Matching a required formation energy within crystals that contain silicon

The formation energy of 11 crystals that contain silicon is calculated one candidate at a time, with WC in SIESTA 5.4.2, until one reaches -0.3919 eV/atom within 0.0400 eV/atom.

Earlier calculations give the mean nearest-neighbour distance for each candidate, as follows.

```
candidate   structure  mean nearest-neighbour distance (Å)
Ni2SiGe        P2_1/c                                 2.31
ZrTiMoSi6          P2                                 2.56
SiO2         I4_1/amd                                 1.77
NaAlSi         P4/nmm                                 2.75
GaSi            I-4m2                                 2.60
InSi            I-4m2                                 2.78
Nb6AlSiC4       P-6m2                                 2.29
Si5Sn3          P-43m                                 2.48
SiGe2Sn            Cm                                 2.47
ScVSi2         Pmn2_1                                 2.48
NiPdPt2Si2      P-4m2                                 2.41
```

Within crystals that contain silicon, earlier results show mean nearest-neighbour distance and formation energy mostly rising together, a larger mean nearest-neighbour distance with a higher formation energy. This guides the search.

1. The first candidate is SiO2, with a formation energy of -2.7601 eV/atom.
2. The value falls short of the target, so the next candidate has a larger mean nearest-neighbour distance. GaSi, at 2.60 Å, gives 0.2180 eV/atom.
3. Drawing a straight line through the two most recent results points to a mean nearest-neighbour distance of roughly 2.43 Å. Among the candidates left, NiPdPt2Si2 lies closest, at 2.41 Å, and its calculation returned -0.6099 eV/atom.
4. Following a linear estimate, the target should lie at a mean nearest-neighbour distance of about 2.46 Å. No remaining crystal is closer to this than SiGe2Sn, at 2.47 Å. Its result is 0.0516 eV/atom.

After four runs, no crystal was found. The results so far and the guiding rule place the mean nearest-neighbour distance of the wanted crystal between 2.41 Å and 2.47 Å. None of the remaining candidates lies in this interval. The nearest value was that of NiPdPt2Si2, -0.6099 eV/atom.